The question is: what strain along [001] under uniaxial stress brings the Fermi velocity of ScPt3 (Cu3Au type) to 3.921 ×10⁵ m/s, to within 0.007 ×10⁵ m/s? The calculations use RPBE in Elk. The crystal structures were relaxed beforehand with a different method, PBEsol. Runs can be done at 0, +1.5, +3 and +4.5 %, and at no other setting.

We start at 0 %. The result is 3.936 ×10⁵ m/s.

The result of the first run, made at the edge of the range of settings, was above the target. This leaves settings on one side only. Of these, +1.5 % is run next, with the result 3.901 ×10⁵ m/s. The target of 3.921 ×10⁵ m/s lies between the results of 0 % and +1.5 %. These two settings are neighbours, so there is nothing left to try between them, and neither result is within the tolerance. The closer result belongs to 0 %, at 3.936 ×10⁵ m/s. By linear interpolation, the target would be reached at about +0.6 %.